For GaN (zinc blende), the isotropic strain is varied until the shortest interatomic distance equals 1.937 Å within 0.002 Å. All runs use PBEsol in the unnamed code. No settings other than -0.79, -0.61, 0 and +1.46 % are available for runs.

The first run is made at 0 %. Result: 1.948 Å. So far the result is too high. It is known that stretching the lattice lengthens the bonds. The next setting was therefore -0.61 %, which gave 1.936 Å. The target is reached within the tolerance, and the search is stopped.